# Matching a wanted band gap across crystals that contain aluminium

Calculations with r2SCAN in VASP, one candidate at a time, look for a band gap of 4.480 eV within 0.200 eV among 14 crystals that contain aluminium.

The candidates with their known mean atomic mass:

| candidate | mean atomic mass (u) |
|---|---|
| Al3Ga2AsP4 (Imm2) | 42 |
| Al2In4SbN5 (Cm) | 59 |
| Al3Ga2Sb4As (Imm2) | 78 |
| YAlIn2N4 (P1) | 50 |
| Al5InSb5As (Cm) | 78 |
| AlN (P4_2/mnm) | 20 |
| AlIn3N4 (P-43m) | 53 |
| TaNbAl10Pt4 (Cmmm) | 83 |
| Al2GaAs3 (Imm2) | 58 |
| Na3AlF6 (Fm-3m) | 21 |
| Al3InBi3As (Cm) | 112 |
| Al3As2P (Cmc2_1) | 44 |
| Nb6AlGa (Pm-3) | 82 |
| LaNbAlPbO6 (P4/nmm) | 56 |

Previous results for crystals that contain aluminium mostly pair a higher mean atomic mass with a smaller band gap, and candidates are chosen accordingly.

Candidate 1 is Al2In4SbN5, with a band gap of 0.000 eV.

Since the target is undershot, the next candidate is AlN, whose mean atomic mass is lower at 20 u, and it returns 4.528 eV.

Close enough to 4.480 eV, so this is the crystal sought.